This section describes a search for the strain along [001] under uniaxial stress at which the calculated volume per atom of BaSrZr2O6 (Pmm2) equals 15.36 Å³ within 0.02 Å³. All runs used MACE-MPA-0 as implemented in MACE 0.3.16. Runs are available at -3, -1.5, 0, +1.5 and +3 % and at no other settings.

We began at −1.5 %, which yields 15.01 Å³.

Given that stretching a crystal usually gives it more volume, and that the value found so far is too low, the search continues at 0 %. The result there is 15.14 Å³.

From the last two runs, a linear estimate puts the target at approximately +2.5 %. At +3 %, the closest available setting, the value is 15.37 Å³.

With the target of 15.36 Å³ now matched within the tolerance, the search ends after three runs.